The question is at which biaxial strain in the (001) plane the minimum direct gap of AlGaCu2O4 (Pnnm) equals 3.44 eV, to within 0.02 eV. It is answered by HSEsol calculations carried out in VASP 6.6.1. Structures used in these calculations had been relaxed with PBEsol. Runs are available only at the following settings: -4.5, -3, -1.5 and 0 %.

First run: setting 0 %, result 3.07 eV. Run 1 was made at an extreme setting, and its result was too low. The search therefore continues on one side only, with −3 %. Result: 3.33 eV. From a linear estimate the target lies at about −4.3 %. At −4.5 %, the nearest available setting, the value is 3.45 eV. This is within the tolerance, and the search ends.

The following table lists the runs above in the order in which they were made.

| strain (%) | minimum direct gap (eV) |
|---|---|
| 0 | 3.07 |
| −3 | 3.33 |
| −4.5 | 3.45 |